**Searching crystals of space group R3m for a given longitudinal speed of sound**

The question is which of 11 crystals of space group R3m has a longitudinal speed of sound of 8.6 km/s, within 0.2 km/s. I calculated the longitudinal speed of sound with PET-MAD-S 1.6 in UPET, one candidate at a time. These are the mean nearest-neighbour distance values from earlier calculations, one per candidate:

```
candidate    mean nearest-neighbour distance (Å)
Al2Ga2InSb5                               2.6795
Al5Ga2As5P2                               2.4212
Si3GeSn2N8                                1.9171
AlCuSeS                                   2.2662
ZrTa4W3C8                                 2.2054
BaSbH                                     2.1599
Mg2Zn3SeS4                                2.3676
GaIn6As5P2                                2.5643
Ge9Sn                                     2.4777
BaHfBiAs                                  2.9617
B4SbAs2P                                  2.0522
```

Looking at earlier results for crystals of space group R3m, those with a larger mean nearest-neighbour distance tend to have a lower longitudinal speed of sound. I used that to pick candidates.

The first calculation is for BaSbH. It gives 3.2 km/s. That's too low, so next is a crystal with a smaller mean nearest-neighbour distance: Si3GeSn2N8, at 1.9171 Å. It gives 8.7 km/s. This one meets the target of 8.6 km/s, so the search ends here after two runs.